Among 10 crystals of space group P4/mmm that contain nitrogen, a crystal is sought whose effective electron mass is 0.14 mₑ, within 0.02 mₑ. Each candidate is calculated in turn with r2SCAN, using VASP 6.6.1.

Values of minimum direct gap from prior calculations are available for all candidates:

| candidate | minimum direct gap (eV) |
|---|---|
| CsN3 | 4.371 |
| LuMgNO | 1.324 |
| YAlN2 | 0.958 |
| CaMg2AsN | 0.400 |
| ScAl2InN4 | 1.470 |
| ScInN2 | 1.314 |
| ScAlN2 | 1.136 |
| RbN3 | 4.236 |
| KN3 | 4.051 |
| YMgNO | 1.551 |

Within crystals of space group P4/mmm that contain nitrogen, earlier data show that crystals with a larger minimum direct gap mostly also have a larger effective electron mass. This is used to direct the search.

1. The calculation for CaMg2AsN, the first candidate, gives an effective electron mass of 0.07 mₑ.
2. Since the result is too low, YAlN2 is chosen next for its larger minimum direct gap of 0.958 eV. The result is 0.13 mₑ.

This matches the target of 0.14 mₑ within the tolerance, so the search is complete.